Runs with Tersoff in LAMMPS search for the biaxial strain in the (0001) plane that brings the maximum zone-centre phonon frequency without LO shift of Si2Ge (P-3m1) to 506.1 cm⁻¹, within 0.9 cm⁻¹. The available settings are 0, +1.2, +2.4 and +3.6 %, and nothing in between can be run.

A first calculation at 0 % returns 518.8 cm⁻¹. Already at an end of the range, the first run gave a value that is too high. That leaves settings on one side only. Next is +2.4 %, which gives 506.7 cm⁻¹. Here the search ends, since the result is within the tolerance.